This section records a search among 8 films with (100) faces that contain bromine for one with an ionisation energy of 6.56 eV, with a tolerance of 0.05 eV. Candidates are calculated one after another with PBEsol using VASP.

Previous calculations give the mean nearest-neighbour distance for each of the candidates. These values are set out in the table that follows.

| candidate | crystal structure | film | mean nearest-neighbour distance (Å) |
|---|---|---|---|
| Cs2SnBrCl5(100) | I4mm | 3.7 Å | 2.691 |
| LiSbBr2F2(100) | Pmn2_1 | 5.9 Å | 2.171 |
| CsSrBr3(100) | Pnma | 8.4 Å | 3.039 |
| In2PBr(100) | Pmn2_1 | 4.1 Å | 2.634 |
| LiCuBr2(100) | Pmn2_1 | 4.0 Å | 2.364 |
| Ag5Br2Cl3(100) | Immm | 5.9 Å | 2.680 |
| CsPbBr3(100) | I4/mcm | 8.1 Å | 2.996 |
| Na5Br2Cl3(100) | C2/m | 18.2 Å | 2.783 |

For films with (100) faces that contain bromine, previous results indicate that the mean nearest-neighbour distance and the ionisation energy tend to rise together, a larger mean nearest-neighbour distance mostly accompanying a higher ionisation energy. The next candidate is chosen with this in mind.

For CsPbBr3(100), the first candidate, the ionisation energy comes out at 6.05 eV. The value is too low. A crystal with a larger mean nearest-neighbour distance is taken next, CsSrBr3(100) (3.039 Å), and gives 6.55 eV. Being within the tolerance, this crystal satisfies the search, and no further candidates are examined.